This part of the data set records a search for the pressure that brings the lattice parameter a of Al2GaInN4 (P4/mmm) to 3.0297 Å, to within 0.0020 Å, using calculations with PBEsol in Quantum ESPRESSO. Runs can be carried out at 0, 2, 4 and 8 GPa and at no other settings.

Starting at 0 GPa, the value obtained is 3.0394 Å. The result up to here was too high. Given that pressure usually shortens the lattice parameters, the appropriate next setting was 4 GPa, and it gave 3.0221 Å. According to a linear estimate based on the last two runs, the target is reached at about 2.2 GPa. The nearest available setting is 2 GPa, where the result is 3.0306 Å. This is within the tolerance of the target, so the search ended here after three runs.